### Finding a wanted volume per atom among crystals of space group Cmc2_1 that contain arsenic

We search 12 crystals of space group Cmc2_1 that contain arsenic for one with a volume per atom of 32.695 Å³, within 0.600 Å³. Each candidate is calculated in turn with r2SCAN in the unnamed plane-wave code.

Below, each candidate is shown with its mean atomic mass, which is known beforehand.

```
candidate  mean atomic mass (u)
Sr2ZnAsP                     69
In3As2N                      85
Ga3Sb2As                     88
Mg2AsN3                      28
Ga3AsN2                      52
Ge2As2O                      62
Ba2CdAs2                    107
CuPtAsS2                     80
In3As2P                      88
In3SbAs2                    103
In3AsN2                      75
Ga3As2P                      65
```

Earlier work on crystals of space group Cmc2_1 that contain arsenic shows that their volumes per atom mostly grow with their mean atomic masses, so the mean atomic mass of a candidate is a fair guide to its volume per atom.

Our first choice is Mg2AsN3, with a result of 11.972 Å³. Too low, so we pick a higher mean atomic mass. For In3SbAs2, with 103 u, we get 30.575 Å³. Since the value is too low, we move to Ba2CdAs2, which has a higher mean atomic mass (107 u). The result is 32.881 Å³. The search ends here, since this crystal is the one sought.